## Finding the strain along [0001] under uniaxial stress that gives CoPdSO (R3m) a target volume per atom

Search over strain along [0001] under uniaxial stress for CoPdSO (R3m), target volume per atom 12.508 Å³ within 0.005 Å³, using PBEsol in VASP 6.6.1. Runs are possible only at -2.4, -1.2, 0, +1.2 and +2.4 %.

Beginning at -2.4 %: 12.490 Å³. So far the value is too low. It is known that stretching a crystal usually gives it more volume, so the next run uses 0 % and gives 12.528 Å³. The last two points, joined by a straight line, give about -1.3 %. Closest available is -1.2 %, giving 12.507 Å³. This is within tolerance, and the search ends after three runs.